Selection from films that contain nitrogen by electron affinity

Which of 10 films that contain nitrogen has an electron affinity of 2.8 eV, within 0.1 eV, is examined here with PBE in GPAW, the electron affinity being calculated for one candidate at a time. The crystal structures had previously been relaxed with r2SCAN. For each candidate, the band gap obtained in earlier calculations is given in the table below.

| candidate | crystal structure | film | band gap (eV) |
|---|---|---|---|
| NaNO2(110) | Imm2 | 12.1 Å | 2.5 |
| ScN(110) | zinc blende | 8.6 Å | 1.4 |
| NaCNO(11-20) | R3m | 3.5 Å | 5.0 |
| TaNO(001) | P2_1/c | 5.2 Å | 1.8 |
| AlGa2N3(100) | Imm2 | 7.9 Å | 1.8 |
| In3As2N(100) | I-4m2 | 4.1 Å | 0.3 |
| AlGa3P2N2(010) | Cm | 8.8 Å | 1.4 |
| GaN(110) | zinc blende | 8.0 Å | 1.6 |
| AlN(110) | zinc blende | 20.1 Å | 2.7 |
| Sn3N4(0001) | P6_3/m | 6.9 Å | 0.2 |

In earlier results for films that contain nitrogen, crystals with a larger band gap were mostly found to have a smaller electron affinity, and this was taken into account in choosing the next candidate. A value of 4.7 eV is found for the first candidate, TaNO(001). This result is too high, so a crystal with a larger band gap is taken next: NaCNO(11-20), with a band gap of 5.0 eV. It gives 1.5 eV. This result is too low, so a crystal with a smaller band gap is taken next: AlN(110), with a band gap of 2.7 eV. It gives 2.9 eV. The target of 2.8 eV is reached within the tolerance, and the search was completed after three runs with this crystal.